We search for the pressure that brings the lattice parameter a of TiTaRu2 (P4/mmm) to 3.0936 Å, allowing 0.0020 Å, using r2SCAN in VASP. Only the settings 0, 2, 4 and 8 GPa can be computed, and the search is restricted to them.

A first run at 0 GPa yields 3.1046 Å.

The value so far is too high. Since pressure usually shortens the lattice parameters, the next run moves to 2 GPa. It gives 3.0968 Å.

Going further in the same direction, the run at 4 GPa gives 3.0883 Å.

The search ends without a match. Settings 2 GPa and 4 GPa are neighbours, and their results enclose 3.0936 Å, yet both fall outside the tolerance. Closest is 2 GPa at 3.0968 Å. Linear interpolation puts the target near 2.8 GPa.